Which strain along [100] under uniaxial stress gives Nb2VN3 (Cm) the volume per atom we want

The question here is at which strain along [100] under uniaxial stress the volume per atom of Nb2VN3 (Cm) reaches 10.04 Å³, within 0.01 Å³. We answer it with r2SCAN calculations in VASP 6.6.1. The available settings are -1.2, 0, +1.2 and +2.4 %, and no others can be run.

Starting at 0 %, we get 10.00 Å³. The value so far is too low. Since stretching a crystal usually gives it more volume, the next setting to try is +2.4 %, and it gives 10.13 Å³.

A linear estimate from the last two runs gives about +0.7 %. The nearest setting we can use is +1.2 %, and it gives 10.06 Å³. This search finishes without a setting inside the tolerance. The closest result is 10.06 Å³, from +1.2 %. The target of 10.04 Å³ falls between the results of the neighbouring settings 0 % and +1.2 %, and a straight-line estimate places it near +0.8 %.